Which pressure gives the target elastic constant C11 for GaSb (zinc blende)

The target was an elastic constant C11 of 74.6 GPa for GaSb (zinc blende), with a tolerance of 0.9 GPa, and the setting to find was the pressure. All runs used PET-OMAD-S in UPET. The set of settings open to calculation was 0, 1, 2, 3 and 4 GPa, and nothing else.

My first run was at 2 GPa. It gave 79.5 GPa. This was too high. With only one result I could not tell which way to move, so the second run was at 4 GPa, giving 88.5 GPa. A linear estimate from the previous two points gave about 0.9 GPa. I ran the nearest available setting, 1 GPa, which gave 75.2 GPa. That was within the tolerance of the target, so the search stopped there.

For reference, these were all the runs, in the order they were done:

| pressure (GPa) | C11 (GPa) |
|---|---|
| 2 | 79.5 |
| 4 | 88.5 |
| 1 | 75.2 |